**A wanted maximum zone-centre phonon frequency without LO shift among crystals that contain silver**

Which of 13 crystals that contain silver has a maximum zone-centre phonon frequency without LO shift of 161 cm⁻¹, within 10 cm⁻¹? We calculate the maximum zone-centre phonon frequency without LO shift with HSE06 in the unnamed code, one candidate at a time.

The mean atomic mass of every candidate is already known:

```
candidate,structure,mean atomic mass (u)
Ag3Sn,Pmmn,111
AgInTe2,I-42d,119
SrAgGe3,I4mm,83
Al2NiAg,Heusler,55
Al5Ag,C2/m,40
AlAgS2,P3m1,50
Al7Ag,Cmmm,37
Al2Ag2SeS3,C2,56
In2AgAuS4,I-4,83
CoCuAgSn,Pmmm,87
AlCd2AgSe4,I-42m,84
AgPt3,Cu3Au type,173
MgAg2GeSe4,I-4,79
```

For crystals that contain silver, earlier results link a higher mean atomic mass to a lower maximum zone-centre phonon frequency without LO shift in most cases. The search uses this to pick candidates. The search begins with CoCuAgSn, whose maximum zone-centre phonon frequency without LO shift is 208 cm⁻¹. The result exceeds the target. We move to a higher mean atomic mass and pick Ag3Sn (111 u), which gives 155 cm⁻¹. That is within the tolerance, so this crystal is the one sought. The search stops here.